The search concerns ScTaO4 (Cmc2_1) and asks which pressure brings its lattice parameter a to 3.6952 Å, within 0.0010 Å. The answer is obtained from PBEsol calculations in VASP 6.6.1. Calculations are available only at 0, 3, 6 and 12 GPa.

Starting at 0 GPa, the calculation gives 3.7183 Å.

So far the result is too high. It is known that pressure usually shortens the lattice parameters. The search therefore moves to 6 GPa, and the result there is 3.7102 Å.

The change was in the right direction, though insufficient. Continuing further, a run at 12 GPa gives 3.6954 Å.

This is within the tolerance of the target, and the search ends here.